In this example, runs with HSE06@PBE in GPAW are made at different settings of strain along [010] under uniaxial stress until the minimum direct gap of Zr3HfO8 (Amm2) lies within 0.005 eV of 6.197 eV. All calculations used structures previously relaxed with PBE. The admissible settings are 0, +0.75, +1.5 and +2.25 %, and no values between them are computed.

Starting at 0 %, the calculation gives 6.228 eV.
An extreme setting was used first, and the value it produced is above the target. Because no setting lies further out, the search proceeds inward to +0.75 %, which gives 6.194 eV.
Since this value is within the tolerance, no further run is needed. In total, the search took two runs.